Using PBE0 in VASP, we calculate the band gap of 8 crystals that contain caesium one at a time until one reaches 5.00 eV, within 0.10 eV. Before these calculations, we relax the crystal structures with PBEsol.

The mean atomic mass is known for all candidates. The table collects it.

```
candidate                   mean atomic mass (u)
CsKMnF6 (F-43m)                             37.9
Cs2Pb2IBr2Cl3 (Pmm2)                       107.3
Cs2PtCl6 (Fm-3m)                            74.8
CsPbBr3 (cubic perovskite)                 116.0
CsRbSnI3Br3 (C2)                           106.4
Cs4LiV2AgO8 (Cm)                            54.8
CsRbNaScF6 (F-43m)                          40.0
CsPbCl3 (Pnma)                              89.3
```

Earlier results on crystals that contain caesium point to a trend: where the mean atomic mass is higher, the band gap is mostly smaller. This trend guides the choice.

1. Our first choice, CsPbBr3, yields 2.99 eV.
2. We need a higher value, so we choose CsPbCl3, with a lower mean atomic mass of 89.3 u. Its result is 4.95 eV.

This is the crystal we are looking for, so the search stops here.